At which pressure does the mean nearest-neighbour distance of TiCoAs (half-Heusler) reach 2.4168 Å, within 0.0020 Å? Calculations with PBE in Quantum ESPRESSO answer this. Calculations are available only at the following settings: 0, 2.5, 5 and 10 GPa.

At 0 GPa, the first calculation gives 2.4295 Å.

The value so far is too high. Since pressure usually brings the atoms closer together, the next setting should lie on the side this indicates, so we try 5 GPa. It gives 2.4063 Å.

Taking the last two runs and joining them with a straight line, we expect the target at roughly 2.7 GPa. The closest available setting, 2.5 GPa, gives 2.4180 Å.

With this, the target of 2.4168 Å is met within the tolerance, and the search is complete.